Finding the pressure at which LuYN2 (P-3m1) reaches a target volume per atom

For LuYN2 (P-3m1), which pressure brings the volume per atom to 13.31 Å³, within 0.05 Å³? We calculate it with PBEsol, using GPAW 26.7.0. The available runs are at 0, 4, 8, 12 and 16 GPa only.

At 0 GPa the result is 13.63 Å³. We are too high at the moment. We know that pressure lowers the volume per atom. That points to 4 GPa, which gives 13.34 Å³. The result matches 13.31 Å³ within the tolerance, which ends the search after two runs.